Target: a density of 4.74 g/cm³ ± 0.01 g/cm³ for SiGe3 (P-4m2). The setting varied is biaxial strain in the (100) plane, and each run is a PET-MAD-S 1.6 calculation in UPET. The available settings are limited to -3, -2, -1 and 0 %.

The search begins at 0 %, which yields 4.61 g/cm³. The value so far is too low. Since stretching a crystal usually lowers its density, the next run used −1 %, which gave 4.68 g/cm³. The last two runs, joined by a straight line, point to about −1.9 %. Taking the nearest available setting, −2 %, gives 4.74 g/cm³. The result falls within the tolerance, which completes the search.